At what pressure does MgTiO3 (R-3) reach a minimum direct gap of 3.67 eV, within 0.01 eV? I worked it out with PBEsol calculations in VASP. I can only run the calculations at 0, 3, 6 and 9 GPa, so the answer has to come from one of those settings.

My first run was at 9 GPa, which gives 3.70 eV.

With the first run placed at one end of the range of settings and its result too high, all remaining candidates lie on a single side. Among them, 6 GPa comes next, and it gives 3.67 eV. That is within the tolerance, so I stopped there.